## Finding the pressure at which ZnGeB4 (Pmmm) reaches a target lattice parameter b

Which pressure gives ZnGeB4 (Pmmm) a lattice parameter b of 3.4193 Å, within 0.0060 Å? Runs with PBEsol in VASP are carried out until this is settled. Calculations can be carried out only at the following settings: 0, 3, 6 and 9 GPa.

A first calculation is made at 6 GPa. The result is 3.4573 Å. Because the current value is too high and pressure usually shortens the lattice parameters, the setting is moved accordingly. The run at 9 GPa gives 3.4210 Å. This agrees with the target of 3.4193 Å within the tolerance, which concludes the search after two runs.